The aim is to find the biaxial strain in the (111) plane that gives SrTiO3 (cubic perovskite) a mean nearest-neighbour distance of 2.148 Å, within 0.001 Å. This is worked out with a series of calculations using PBE in VASP 6.6.1. Only -1, 0, +1 and +2 % are available as settings for the runs.

To begin with, a run at 0 % gives 2.134 Å. With the current value too low, we can use a simple physical fact. Stretching a crystal usually moves its atoms apart. Following this, the search moves to +2 % and obtains 2.148 Å. That is within the tolerance, so the search ends here after two runs.